# Tuning the biaxial strain in its plane to reach a chosen minimum direct gap for ZrHfSe4 (single layer)

For ZrHfSe4 (single layer), the question was which biaxial strain in its plane would bring the minimum direct gap to 0.610 eV, within 0.010 eV. Runs with PBE in FLEUR were made to settle it. We took the crystal structures as previously relaxed with PBEsol. Runs could be carried out only at 0, +0.8, +1.6 and +2.4 %, so the search was restricted to these settings.

A first run was made at 0 %. It gave 0.416 eV.

With the first run at the end of the available range and its result too low, every remaining candidate lay on one side. We took +1.6 % next and obtained 0.615 eV.

With 0.615 eV at +1.6 %, the target of 0.610 eV was met after two runs.